The task is to pick, from 14 crystals that contain nitrogen, one with a density of 6.393 g/cm³, allowing 0.200 g/cm³ either way. The density of each candidate is calculated with PBEsol in VASP 6.6.1, one at a time. We do not need to calculate the mean atomic mass, because it is already known for all candidates, and the table lists it.

| candidate | mean atomic mass (u) |
|---|---|
| Ga6PN5 (P3m1) | 43.3 |
| Nb3CN2 (P-3m1) | 53.1 |
| HfTi2N3 (C2/c) | 52.7 |
| Al4In3As6N (R3m) | 65.4 |
| Y2ScAl2InN6 (C2/m) | 39.6 |
| WMoN2 (Cc) | 77.0 |
| HfTiN2O (Cm) | 54.1 |
| Ga2InSbN2 (Imm2) | 67.3 |
| ScAlIn4N6 (Pm) | 51.3 |
| YAl2N3 (P-3m1) | 30.8 |
| Cu3N (ReO3 type) | 51.2 |
| ZnN2 (I4/mmm) | 31.1 |
| K2Zr2Au2PN3 (Fmm2) | 72.8 |
| MgCdNF (P3m1) | 42.4 |

For crystals that contain nitrogen, earlier results show that the mean atomic mass and the density mostly rise together, so that a higher mean atomic mass goes with a higher density. We used this trend to pick the next candidate.

1. We start with YAl2N3. Its density is 4.980 g/cm³.
2. The result is below the target. Following the rule of thumb, we turn to a higher mean atomic mass and try Y2ScAl2InN6 (39.6 u), which gives 5.686 g/cm³.
3. If the result changes linearly with the mean atomic mass through the last two points, the target lies at about 48.4 u. We therefore take Cu3N, whose mean atomic mass of 51.2 u is the closest left, and get 6.344 g/cm³.

The crystal Cu3N meets the target with 6.344 g/cm³, after three runs.